# Choosing thickness of a film with (11-20) faces to set the density of states near the Fermi level of PtRh (R-3m)

At which thickness of a film with (11-20) faces does the density of states near the Fermi level of PtRh (R-3m) reach 2.032 states/eV per atom, within 0.010 states/eV per atom? I answer this with PBEsol calculations in SIESTA 5.4.2. The settings I can compute are limited to 5.4, 6.8, 8.2 and 9.5 Å.

Starting at 8.2 Å, I get 1.820 states/eV per atom. The value is below the target. To find the direction, I run a second point at 6.8 Å, which gives 1.913 states/eV per atom. Since the last step helped but did not suffice, I go further, to 5.4 Å, and obtain 2.027 states/eV per atom. It matches the target of 2.032 states/eV per atom within the tolerance. Search complete.